Looking among 16 crystals of space group Fd-3m that contain oxygen for a density of 5.91 g/cm³ within 0.20 g/cm³. Density is calculated for one candidate at a time, with PET-MAD-S 1.6 in UPET. Candidates and their known mean atomic mass:

```
candidate,mean atomic mass (u)
SnO2,50.2
RbW2O6,61.0
In2Ge2O7,44.3
Ta2Cd2O7,63.5
CsW2O6,66.3
Y2Ti2O7,35.0
AlTlO2,65.8
Ni3O4,34.3
Sr2Ta2O7,59.0
La2Zr2O7,52.0
Zn3O4,37.2
La2Hf2O7,67.9
KAlO2,24.5
CsAlO2,48.0
La2Ti2O7,44.1
Co3O4,34.4
```

Among crystals of space group Fd-3m that contain oxygen, a higher mean atomic mass has mostly gone with a higher density in earlier results. The choice follows this.

1. Start with CsAlO2. Its density is 4.76 g/cm³.
2. The value lies below the target, and a candidate with a higher mean atomic mass is taken: RbW2O6 (61.0 u), which gives 6.69 g/cm³.
3. By a straight line through the last two points, the target lies near 55.7 u in mean atomic mass. Sr2Ta2O7 (59.0 u) is nearest and gives 7.14 g/cm³.
4. Against the rule of thumb, Sr2Ta2O7 lies further from the target. Mean atomic mass is not the whole story. Continuing. To bring the result down, SnO2 was tried, having a lower mean atomic mass of 50.2 u. It gives 2.94 g/cm³.
5. Linear estimate from the last two results: mean atomic mass about 56.4 u. Closest remaining is La2Zr2O7, at 52.0 u, giving 6.04 g/cm³.

This crystal meets the target of 5.91 g/cm³ within tolerance. Search ends.